# Finding the pressure that gives SnSb (P6/mmm) a target density

The aim of this search is to find the pressure at which the density of SnSb (P6/mmm) reaches 7.9 g/cm³, within 0.1 g/cm³. The question is answered with PBEsol calculations in VASP 6.6.1. For this question, the available settings are 0, 1.5, 3 and 6 GPa. Runs at any setting in between cannot be made.

The search begins at 0 GPa, where the result is 7.3 g/cm³.

Pressure raises the density, as is known from physics. With the current value too low, this fixes the side on which the next setting lies, and 1.5 GPa was therefore run. Its result was 7.5 g/cm³.

The change was in the right direction, though too small, and the setting is therefore taken further, to 3 GPa. The result is 7.6 g/cm³.

A straight line through the last two results reaches the target at about 7.5 GPa. The nearest available setting is 6 GPa, which gives 7.9 g/cm³.

This is within the tolerance, and the search ends here after four runs.

The table below lists all of the runs described above, in the order in which they were carried out.

```
pressure (GPa)  density (g/cm³)
0                           7.3
1.5                         7.5
3                           7.6
6                           7.9
```